### Screening crystals of space group Pmmm for a target transverse speed of sound

My aim is a crystal among 10 crystals of space group Pmmm with a transverse speed of sound of 3.2 km/s, give or take 0.1 km/s. I run PET-OMat-S calculations in UPET 0.3.1 for one candidate after another. The candidates are listed below with their known values of mean atomic mass.

```
candidate	mean atomic mass (u)
Cr3FeC4	32.5
Mg3HgTe2Se2	85.8
MnCoPdPt	103.8
TiIrSi2	74.1
MnFe2Ni5Ir4	102.4
MnPd2Ru	92.2
NiCuRu2	81.1
Ti2HgSn	103.8
Nd2Zn3Tl3	137.2
ZrNbSi2	60.1
```

I used a trend from earlier results for crystals of space group Pmmm. Those with a higher mean atomic mass mostly have a lower transverse speed of sound. The first calculation, for TiIrSi2, gives 1.9 km/s. Since the result is too low, I moved to Cr3FeC4, whose mean atomic mass is lower at 32.5 u. The result is 5.1 km/s. From a linear estimate over the last two runs, the mean atomic mass should be about 57.2 u. The closest remaining candidate is ZrNbSi2 at 60.1 u, which gives 3.0 km/s. None of my three runs produced the crystal I was after. The results and the search rule place its mean atomic mass between 32.5 u and 60.1 u, and no untried candidate on my list has a value there. The closest was ZrNbSi2, with 3.0 km/s.